At what strain along [001] under uniaxial stress would the density of Ta2O5 (Pmmn) reach 7.577 g/cm³, within 0.020 g/cm³? Calculations with PBEsol in VASP were used to find out. Only a fixed set of settings was available for the simulations: -3, -1.5, 0, +1.5 and +3 %.

The search began at -3 %, which gave 7.778 g/cm³. The value so far was too high. Since stretching a crystal usually lowers its density, the next run used 0 %, which gave 7.584 g/cm³. The search stopped at 0 %, where the value of 7.584 g/cm³ met the target. It had taken two runs.